Which of 10 crystals of three elements has a maximum zone-centre phonon frequency without LO shift of 489.97 cm⁻¹, within 20.00 cm⁻¹? To answer this, the candidates are calculated one at a time with SevenNet-0 in SevenNet 0.13.0. The table below lists the mean nearest-neighbour distance of each candidate. These values come from earlier calculations.

```
candidate          mean nearest-neighbour distance (Å)
Hf3NbO8 (Cmmm)                                    2.19
AlFeNi6 (P4/mmm)                                  2.49
LuTaO4 (P-4m2)                                    2.10
Al2CoCu (Heusler)                                 2.51
SnSiO4 (P-3m1)                                    1.74
SrEuSe2 (P4/mmm)                                  3.12
Na5Pb2O6 (P-31m)                                  2.19
GePbSe4 (Cmmm)                                    2.59
Hf3VO8 (P-4m2)                                    2.04
LiBeAs (P4/nmm)                                   2.45
```

The choice is guided by earlier results. For crystals of three elements, those with a larger mean nearest-neighbour distance mostly show a lower maximum zone-centre phonon frequency without LO shift.

The search begins with SnSiO4, which gives 1127.96 cm⁻¹.

The value is too high. So the search moves to a larger mean nearest-neighbour distance. The next candidate is GePbSe4 (2.59 Å), which gives 205.29 cm⁻¹.

On a straight line through the last two points, the target lies at a mean nearest-neighbour distance of about 2.33 Å. LiBeAs, with 2.45 Å, is nearest among those left. Its result is 490.57 cm⁻¹.

This is the crystal that was looked for. The search ends here.